# Searching crystals that contain beryllium for a crystal with a given transverse speed of sound

One candidate at a time, PET-MAD-S 1.6+D3(BJ) calculations in UPET 0.3.1 give the transverse speed of sound of 13 crystals that contain beryllium, until one reaches 3.7 km/s within 0.1 km/s.

For each candidate, the mean nearest-neighbour distance is already known from earlier calculations:

```
candidate          mean nearest-neighbour distance (Å)
Zn2BeHg3Se6 (Cm)                                 2.426
BeCdSeS (R3m)                                    2.229
BeCu2SiSeS3 (Cm)                                 2.177
ZnBeGaCuS4 (I-4)                                 2.179
BeTe (wurtzite)                                  2.435
Be2Cd2SeS3 (Pmm2)                                2.295
Zn3Be2SeS4 (R3m)                                 2.198
Zn2BeHg3Te6 (Cm)                                 2.619
Be3HgSe2S2 (Pmm2)                                2.211
BeCdSeS (P3m1)                                   2.287
MgBeHgS3 (P3m1)                                  2.291
Be2GaCuS4 (I-42m)                                2.159
Be2HgTe2Se (Imm2)                                2.430
```

Earlier results for crystals that contain beryllium show that those with a larger mean nearest-neighbour distance mostly have a lower transverse speed of sound. The search uses this to choose the next candidate.

The search starts with BeCu2SiSeS3, which gives 3.2 km/s. The result lies below the target. Next is Be2GaCuS4, whose mean nearest-neighbour distance of 2.159 Å is smaller, and the calculation gives 3.7 km/s. This crystal meets the target of 3.7 km/s, found after two runs.